### Search for a given band gap among crystals of space group R3m that contain tellurium

To find which of 11 crystals of space group R3m that contain tellurium came to a band gap of 0.585 eV, within 0.080 eV, candidates were calculated singly in the unnamed plane-wave code with HSE06. The calculations used structures previously relaxed with r2SCAN.

The candidates are listed below with their known mean atomic mass.

| candidate | mean atomic mass (u) |
|---|---|
| Mg2Cd2HgTe5 | 111 |
| Cd5Te4Se | 115 |
| ZnTe | 96 |
| Mg2Cd3Te5 | 102 |
| Hg2TeS | 140 |
| Cd3Hg2Te5 | 138 |
| Zn2CdHgTe4 | 119 |
| Zn5Te4Se | 92 |
| Hg5Te4Se | 159 |
| Zn5Cd2Te7 | 103 |
| Mg2ZnCd2Te5 | 98 |

In earlier results for crystals of space group R3m that contain tellurium, those with a higher mean atomic mass tended to have a smaller band gap. Candidates were chosen with this in mind.

The calculation for Zn2CdHgTe4, the starting candidate, gave 1.068 eV.

The result was too high, so a crystal with a higher mean atomic mass was taken next: Cd3Hg2Te5, whose mean atomic mass is 138 u. It gave 0.634 eV.

This was the crystal sought, and the search ended after two runs.